Which of 13 crystals of space group R-3 has a maximum zone-centre phonon frequency without LO shift of 681.9 cm⁻¹, within 40.0 cm⁻¹? Candidates are calculated one at a time with r2SCAN in the unnamed plane-wave code. Earlier calculations provide the mean nearest-neighbour distance for all candidates, as listed below.

| candidate | mean nearest-neighbour distance (Å) |
|---|---|
| TaNbH2O6 | 1.566 |
| Al3GaO6 | 1.858 |
| Al6Ru | 2.694 |
| Ni5AuSn6 | 2.553 |
| Lu2CdSiO6 | 1.922 |
| MgHfF6 | 1.980 |
| MgSnO3 | 2.038 |
| Al2S3 | 2.383 |
| CaTiO3 | 1.960 |
| ZnSiO3 | 1.811 |
| PdSnH6 | 1.710 |
| NaNbO3 | 1.983 |
| PdSnCl6 | 2.477 |

Among crystals of space group R-3, a larger mean nearest-neighbour distance has mostly gone together with a lower maximum zone-centre phonon frequency without LO shift in earlier results, and the choice was made accordingly. The first calculation is for Al2S3 and gives 456.0 cm⁻¹. The value is under the target. Next is MgSnO3, whose mean nearest-neighbour distance is smaller, at 2.038 Å. The result is 639.9 cm⁻¹. A straight line through the last two results puts the target at a mean nearest-neighbour distance of about 1.959 Å. Of the crystals left, CaTiO3 comes nearest, at 1.960 Å, and gives 704.4 cm⁻¹. With this result the search is complete: this crystal is the one required.